We seek the biaxial strain in the (001) plane at which Ga2Cu (P4/mmm) has a maximum zone-centre phonon frequency without LO shift of 248.9 cm⁻¹, to within 0.1 cm⁻¹, and we use PBEsol in SIESTA to find it. The setting must come from the list 0, +1.5, +3 and +4.5 %, as these are the only values at which a run is possible.

We start the search at 0 %, which gives 257.5 cm⁻¹. With the first run at the outermost setting and its value too high, all remaining settings lie on a single side. The calculation therefore continues with +1.5 %, which yields 248.9 cm⁻¹. With this value inside the tolerance, the search stops. It takes two runs in all.